Finding the strain along [001] under uniaxial stress that gives BaTiO3 (Amm2) a chosen uniaxial stress

The uniaxial stress of BaTiO3 (Amm2) is to reach 3.090 GPa within 0.400 GPa. The strain along [001] under uniaxial stress needed is found by calculations with LDA in SIESTA 5.4.2. The available settings are limited to -1.5, -0.75, +0.75 and +1.5 %.

At +0.75 %: 1.693 GPa.

The value so far is too low. Since more stretching needs more tensile stress, the next setting is +1.5 %, which gives 3.250 GPa.

That matches 3.090 GPa within tolerance, and the search stops here, after two runs.

Interpolation between runs puts exactly 3.090 GPa at about +1.423 %.